Search over biaxial strain in the (001) plane for a target band gap in Si (diamond)

This section determines the biaxial strain in the (001) plane at which Si (diamond) has a band gap of 1.33 eV, within 0.01 eV, using SCC-DFTB in DFTB+. For this search, the permitted settings are -2.25, -1.5, -0.75 and 0 % and no others.

At 0 %, the first run gives 1.27 eV. Because the opening run already used the outermost setting and came out too low, the search could move in one direction only. The next run used −1.5 %, with the result 1.38 eV. A straight line through the last two runs reaches the target at about −0.82 %. The nearest available setting is −0.75 %, which gives 1.33 eV. That is close enough to 1.33 eV, so the search stops after three runs.